**Crystals of space group Pm-3m that contain sulfur: locating a target formation energy**

We seek, among 11 crystals of space group Pm-3m that contain sulfur, a crystal whose formation energy is -1.025 eV/atom to within 0.030 eV/atom. Each candidate is calculated in turn using LDA in CP2K. Each candidate's mean atomic mass, known in advance, is given below.

```
candidate	mean atomic mass (u)
Zn4Se3S	66.31
Mg3PbS4	51.04
Pb4Te3S	155.46
Mg4Se3S	45.77
MgSn3S4	63.58
In4SeS3	79.30
SnPb3S4	108.57
Cd3PbS4	84.08
Ca3GeS	44.98
CdSn3S4	74.60
ZnSn3S4	68.72
```

Among crystals of space group Pm-3m that contain sulfur, a higher mean atomic mass mostly goes with a higher formation energy, according to earlier results. The search uses this rule.

A first calculation, for Pb4Te3S, yields a formation energy of -0.366 eV/atom. The result exceeds the target. We therefore choose Cd3PbS4, whose mean atomic mass is lower (84.08 u), and obtain -0.567 eV/atom. This result is too high. A crystal with a lower mean atomic mass is tried next. That is Ca3GeS, with a mean atomic mass of 44.98 u. It gives -1.015 eV/atom. This crystal is the one sought, and the search ends.